# Crystals that contain arsenic selected by band gap

Among 9 crystals that contain arsenic, one with a band gap of 5.4 eV within 0.1 eV is sought. Candidates are calculated one after another using PBEsol+D3(BJ) in GPAW. The following table gives the known mean atomic mass of every candidate.

| candidate | structure | mean atomic mass (u) |
|---|---|---|
| GaIn2As3 | P3m1 | 87.4 |
| Al2Ga2AsP3 | Amm2 | 45.2 |
| AlHgAsSe | R3m | 95.4 |
| Al2In2SbAsP2 | Pm | 67.8 |
| Al3Sb2As | I-4m2 | 66.6 |
| AlGa2As2N | I-4m2 | 55.0 |
| NaAsF6 | R-3 | 26.5 |
| Ga4SbAsP2 | Amm2 | 67.2 |
| AlGa2As2P | I-4m2 | 57.9 |

In earlier work on crystals that contain arsenic, crystals with a higher mean atomic mass were mostly found to have a smaller band gap. The search uses this tendency to select candidates. AlGa2As2P is taken first and gives 1.4 eV. The value lies below the target. The search therefore moves to NaAsF6, with a lower mean atomic mass of 26.5 u, and obtains 5.3 eV. This crystal thus meets the target of 5.4 eV within the tolerance and ends the search after two runs.